## On the pressure required for a chosen mean nearest-neighbour distance in ReB2 (P6_3/mmc)

At which pressure does the mean nearest-neighbour distance of ReB2 (P6_3/mmc) reach 1.9465 Å, within 0.0007 Å? Calculations with PET-OMat-S in UPET are used to find out. Results can be obtained at 0, 2, 4 and 8 GPa, but not at intermediate settings.

Run one is made at 4 GPa and gives 1.9539 Å.
The current result is too high, and pressure usually brings the atoms closer together. This points to 8 GPa as the next setting. The run there gives 1.9468 Å.
This meets the tolerance. The search is complete.